You vary the biaxial strain in the (11-20) plane for Zn7CdTe2S6 (P3m1) until its mean nearest-neighbour distance comes to 2.381 Å within 0.001 Å. The calculations run in VASP with PBEsol. Only the settings 0, +0.5, +1 and +1.5 % are available for runs.

At +1 %, the first calculation yields 2.376 Å.

The current value is too low. From physics we know that stretching a crystal usually moves its atoms apart, so +1.5 % is the sensible next choice. It yields 2.381 Å. This lies within the tolerance, so the search stops.